For CaTe (rock salt), which biaxial strain in the (111) plane brings the volume per atom to 30.413 Å³, within 0.050 Å³? Each trial is a PBEsol calculation in Quantum ESPRESSO. The available settings are -3, -2, -1 and 0 %. There are no runs at any other setting.

Starting point: 0 %, which gives 31.133 Å³. Current value: too high. The physics says that stretching a crystal usually gives it more volume, so the next setting is -1 %, and it yields 30.776 Å³. A linear estimate from the last two runs gives about -2.0 %. The closest available setting is -2 %, and it gives 30.414 Å³. Inside the tolerance. The search finishes after three runs.